Dependence of the lattice parameter a of ZrTiN2O (Cm) on the pressure

This section describes how I searched for the pressure at which the lattice parameter a of ZrTiN2O (Cm) equals 13.048 Å within 0.020 Å, with calculations at the CHGNet 0.3.0 level in the chgnet package. Only 0, 5, 10 and 20 GPa can be used as settings.

The first run, at 0 GPa, gives 13.381 Å. The value so far is too high. Since pressure usually shortens the lattice parameters, I moved to 5 GPa, which gave 13.271 Å. That moved the result toward the target without reaching it, so the next run was further along, at 20 GPa. It yields 13.037 Å. The value is within the tolerance, so the search was complete after three runs. An interpolation between the runs places exactly 13.048 Å at about 19.29 GPa.